Here we search among 9 crystals of space group P2 for a formation energy of -0.484 eV/atom. A result within 0.070 eV/atom counts as a match. We calculate the candidates one after another with PBE in VASP.

To guide the search, we can use the mean atomic mass, which is known for all candidates. Here it is:

| candidate | mean atomic mass (u) |
|---|---|
| ZrTaSi2Ge2 | 78.93 |
| Ba2ZnHgO4 | 75.58 |
| ZrSiSnO6 | 37.11 |
| HfTi3Si6Ge2 | 52.99 |
| Co2NiCu3Ir2 | 93.95 |
| GeSnBi2Sb2Te8 | 133.83 |
| VCrSi4 | 35.88 |
| TiVMoSi6 | 40.36 |
| SiGeTeS3 | 54.08 |

Earlier calculations on crystals of space group P2 show a trend that guides our choice: crystals of this kind with a higher mean atomic mass mostly have a higher formation energy. The first candidate is ZrTaSi2Ge2. Its formation energy comes out as -0.410 eV/atom. Since the value exceeds the target, the next candidate should have a lower mean atomic mass. The calculation for SiGeTeS3, whose mean atomic mass is 54.08 u, gives -0.344 eV/atom. The result for SiGeTeS3 does not follow the rule of thumb and moves away from the target. So we should not rely on the mean atomic mass alone. The search continues. To bring the value down, a crystal with a lower mean atomic mass is needed. TiVMoSi6, with a mean atomic mass of 40.36 u, gives -0.506 eV/atom. This matches the target of -0.484 eV/atom, so this crystal is the one we were looking for. The search took three runs.